Calculations with Stillinger-Weber in LAMMPS are used to identify the biaxial strain in the (001) plane that brings the mean nearest-neighbour distance of Zn2SeS (P-4m2) to 2.401 Å, within 0.002 Å. The set of permitted settings comprises 0, +1.5, +3 and +4.5 % and nothing beyond these.

The first run, at 0 %, gives 2.389 Å.
It is known that stretching a crystal usually moves its atoms apart. As the value at this stage is too low, the search proceeds to +1.5 %, which gives 2.401 Å.
This agrees with the target within the tolerance, so no further calculation is required.